## Which biaxial strain in the (010) plane gives ZrHfCN (Cm) the wanted volume per atom

Target: a volume per atom of 12.528 Å³ for ZrHfCN (Cm), within 0.030 Å³. The biaxial strain in the (010) plane is varied. Runs use PBE in VASP. Runs are available only at 0, +1, +2 and +3 %.

At 0 %, the first run gives 12.358 Å³. The value is too low, and stretching a crystal usually gives it more volume. So +1 % comes next. It gives 12.542 Å³. That is close enough to 12.528 Å³. Search done after two runs. Exactly 12.528 Å³ would lie at about +0.92 %, interpolated between runs.